Among 13 crystals that contain oxygen, one with a density of 8.15 g/cm³ is sought, within 0.10 g/cm³. The density comes from PBE runs in the unnamed code, one candidate after the other.

Each candidate's mean atomic mass, known beforehand, is given below.

```
candidate   structure  mean atomic mass (u)
SrZrFe2O6      P4/mmm                    39
K2TaNbO6         Imm2                    45
HfNbPb2O6        P4mm                    78
Sr3HfTi2O9     P4/mmm                    45
SrTi2PbO6      Pmn2_1                    49
TaNb2AsO10       Amm2                    43
SrCaZr2O6        Pmm2                    41
ZrHfGe2O6      P4/mmm                    51
NbSn2BiO6      P4/mmm                    64
HfGeO4         I4_1/a                    53
ErVO4        I4_1/amd                    47
Ge3SnO8          P2/m                    39
VO2            P2_1/c                    28
```

The choice is guided by earlier results for crystals that contain oxygen: where the mean atomic mass is higher, the density is mostly higher as well. The first candidate is Ge3SnO8, with a density of 6.17 g/cm³. Too low. Next comes HfGeO4, with a higher mean atomic mass of 53 u. Result: 8.19 g/cm³. That matches 8.15 g/cm³ within the tolerance. The search stops after two runs.